## Dependence of the minimum direct gap of ZrHf3O8 (P-4m2) on biaxial strain in the (001) plane

The question is which biaxial strain in the (001) plane brings the minimum direct gap of ZrHf3O8 (P-4m2) to 4.241 eV, within 0.030 eV. It is answered by PBE calculations carried out with GPAW. Runs are available at -2.4, -1.2, 0, +1.2 and +2.4 % and at no intermediate or further settings.

The run at +2.4 % is the first and gives 3.945 eV. With the first run at the edge of the range giving too low a value, the search could only move in one direction. +1.2 % was therefore used next and gave 4.195 eV. Continuing in the same direction to -1.2 % gives 4.406 eV, as the previous step was too short. The results at -1.2 % and +1.2 % enclose the target. A run at 0 %, which lies between these settings, gives 4.321 eV. The target of 4.241 eV lies between the results for 0 % and +1.2 %, which are neighbouring settings, but neither result is within the tolerance. The closest is +1.2 %, with 4.195 eV. A straight line between the two results reaches the target at about +0.8 %.